The aim is to identify the biaxial strain in the (001) plane for which Ga5As4P (I-4) exhibits a band gap of 0.31 eV within 0.01 eV. The calculations employ PBE as implemented in ABINIT 10.8.3. In the present work, only the settings -1.5, -0.75, 0, +0.75 and +1.5 % were accessible to calculation.

The search starts at 0 % and returns 0.42 eV.

The value lies above the target. To establish the direction of change, a second run at +0.75 % is made, giving 0.31 eV.

This falls within the tolerance, and the search is accordingly concluded.